For WMoS4 (Pm), we look for the biaxial strain in the (001) plane that gives a volume per atom of 17.400 Å³, to within 0.030 Å³. Each run is a PBE+D3(BJ) calculation in VASP. We can carry out runs at -1, -0.5, 0, +0.5 and +1 % and at no other settings.

At -0.5 %, the starting point, the result is 17.148 Å³. So far the value is too low. Physics gives a clear hint here: stretching a crystal usually gives it more volume. Following that hint, we move to +0.5 % and obtain 17.404 Å³. This meets the tolerance, and no further runs are needed.